The question here is which of 12 films with (100) faces has an ionisation energy of 5.05 eV, within 0.10 eV. We calculate the ionisation energy for one candidate at a time, using r2SCAN in the unnamed code. All structures used here were first relaxed with PBEsol. The candidates and their band gap, as known from earlier calculations, are these:

| candidate | crystal structure | film | band gap (eV) |
|---|---|---|---|
| Sn2Pb3Te4Se(100) | I4mm | 8.9 Å | 0.64 |
| Ca4Bi2O(100) | I4/mmm | 9.4 Å | 0.38 |
| Cs2NF(100) | Imm2 | 7.4 Å | 0.96 |
| Bi2SeO2(100) | I4/mmm | 7.7 Å | 1.72 |
| TiCrO4(100) | Pmn2_1 | 5.8 Å | 0.56 |
| AlGa2InO6(100) | – | 13 Å, Al at the surface | 2.65 |
| Al5As2P3(100) | Imm2 | 5.9 Å | 0.56 |
| GaInO3(100) | – | 13 Å, In at the surface | 2.47 |
| CuBiS2(100) | Pnma | 15.4 Å | 0.35 |
| Al3Ga2Sb5(100) | C2 | 19.4 Å | 0.60 |
| Ga3In2As5(100) | I-4m2 | 8.2 Å | 1.17 |
| SiGe(100) | C2/c | 9.6 Å, H-capped | 1.33 |

For films with (100) faces, earlier calculations show that the ionisation energy is mostly higher where the band gap is larger. We made use of this trend when choosing candidates. Our first candidate, Sn2Pb3Te4Se(100), gives an ionisation energy of 4.61 eV. Too low, so we move to a larger band gap. The candidate Cs2NF(100) has 0.96 eV and gives 4.28 eV. With Cs2NF(100) the value went the wrong way, contrary to the rule of thumb. This shows that the band gap alone does not decide the result, and the search goes on. Since the value is too low, the next choice is Bi2SeO2(100), with a larger band gap of 1.72 eV. Its result is 4.99 eV. Since this crystal meets the target, we stop here.